Question: which of 10 crystals that contain lanthanum has a maximum zone-centre phonon frequency without LO shift of 256.70 cm⁻¹, within 20.00 cm⁻¹? The maximum zone-centre phonon frequency without LO shift is calculated for one candidate at a time, with MACE-MPA-0 in MACE 0.3.16. Earlier calculations give the mean nearest-neighbour distance of each candidate:

```
candidate,structure,mean nearest-neighbour distance (Å)
LaScTa2S8,Cm,2.4249
LaCoSb3,C2/m,2.5860
LaSO,Cmce,2.2994
LaLuBiSb,R3m,3.1447
LaZrN2,R-3m,2.3868
CsLaHf2O6,P4/mmm,2.2430
LaCr2BO6,R32,1.7719
SrLaTi2O6,I-42m,2.1110
LaBi2,Cmce,3.2339
LaGdRu6Sn4,P6/mmm,2.7811
```

Earlier results for crystals that contain lanthanum show that those with a larger mean nearest-neighbour distance mostly have a lower maximum zone-centre phonon frequency without LO shift. This guides the choice.

Run 1 is LaBi2. Result: 107.61 cm⁻¹. The result lies below the target. The next candidate therefore has a smaller mean nearest-neighbour distance: LaGdRu6Sn4, at 2.7811 Å, which gives 266.61 cm⁻¹. This is the crystal that was looked for, so the search stops here.